Locating a prescribed effective hole mass within a set of crystals that contain gallium

Among 13 crystals that contain gallium, the aim is to find one with an effective hole mass of 1.070 mₑ, within 0.090 mₑ. The effective hole mass is calculated with WC in SIESTA, one candidate at a time. Before these calculations, all structures had been relaxed with PBE.

The starting point is the band gap of each candidate, taken from earlier calculations. The table lists them.

| candidate | structure | band gap (eV) |
|---|---|---|
| Al3GaO6 | Cm | 3.48 |
| Ga6AsP5 | Cm | 0.66 |
| Al2Ga2Se3S3 | P1 | 1.61 |
| Zn2Ga2CdGeO8 | Cm | 0.58 |
| Al2Ga2InAsP4 | Cm | 1.46 |
| Sc4GaInN6 | Pmmn | 0.93 |
| Ga6P5N | P31m | 0.50 |
| ScGaCu2O4 | P-31m | 1.46 |
| Al2Ga3As5 | I-4m2 | 0.72 |
| Al2Ga3N5 | I-4m2 | 2.35 |
| AlGaInP3 | Cm | 1.48 |
| AlGa5As2P4 | P3m1 | 0.46 |
| Al6GaAs6P | Imm2 | 1.35 |

For crystals that contain gallium, those with a larger band gap have mostly shown a larger effective hole mass in earlier results. The choice of the next candidate follows this pattern.

The calculation begins with Al2Ga2InAsP4 and yields 0.221 mₑ. The value falls short of the target, so the search moves to a larger band gap. The next candidate, Al2Ga3N5, has 2.35 eV. It yields 0.518 mₑ. This result is too low. A crystal with a larger band gap is taken next. This is Al3GaO6, with a band gap of 3.48 eV, and it gives 4.044 mₑ. The search ends without a match. The results so far and the rule that guided the search put the band gap of the wanted crystal between 2.35 eV and 3.48 eV. None of the untried candidates falls in that range. The closest result was that of Al2Ga3N5, at 0.518 mₑ.